Which of 12 films that contain oxygen has an ionisation energy of 5.10 eV, within 0.20 eV? To answer this, the ionisation energy was calculated for one candidate at a time with PBE in VASP.

Earlier calculations provide the mean nearest-neighbour distance of each candidate, as given in the table below.

| candidate | crystal structure | film | mean nearest-neighbour distance (Å) |
|---|---|---|---|
| SrCu2O3(100) | Cmmm | 4.0 Å | 1.96 |
| NaLiCl2O8(010) | Amm2 | 6.8 Å | 1.58 |
| Sc2Si2O7(110) | C2/m | 5.1 Å | 1.72 |
| GeO2(100) | rutile | 11.2 Å | 1.88 |
| Al2O3(11-20) | R-3 | 9.7 Å | 1.82 |
| La4S5O(010) | Cm | 8.6 Å | 2.60 |
| La2S2O(010) | Pnma | 4.1 Å | 2.49 |
| TeO3(11-20) | R-3c | 10.1 Å | 1.91 |
| ScAlO3(100) | C2/m | 10.6 Å | 1.90 |
| Cd2SiO4(010) | Pbam | 9.7 Å | 1.93 |
| ZnCdO2(11-20) | P3m1 | 6.9 Å | 1.99 |
| KBrO3(11-20) | R3m | 6.0 Å | 1.90 |

Since, for films that contain oxygen, a larger mean nearest-neighbour distance has mostly been found together with a lower ionisation energy, this trend served as a guide for the choice. First in line is GeO2(100), yielding 8.28 eV. The value lies above the target. The search therefore moves to La4S5O(010), whose mean nearest-neighbour distance of 2.60 Å is larger, and obtains 4.46 eV. A straight line through the last two results puts the target at a mean nearest-neighbour distance of about 2.48 Å. Of the remaining candidates, La2S2O(010) comes nearest (2.49 Å) and gives 5.24 eV. This matches 5.10 eV within the tolerance, and the search ends with this crystal.